This search seeks the thickness of a film with (100) faces for which the mean nearest-neighbour distance of VO2 (P4_2/mnm) equals 1.838 Å within 0.003 Å. All runs are PET-OMAD-S calculations in UPET. Only the settings 4.5, 6.8, 9.1 and 11.3 Å are available for calculation.

Starting at 6.8 Å, the result is 1.809 Å. The result is below the target. A second run at 11.3 Å is needed to find the direction. It gives 1.838 Å. The deviation from 1.838 Å is within the tolerance. In total, the search took two runs.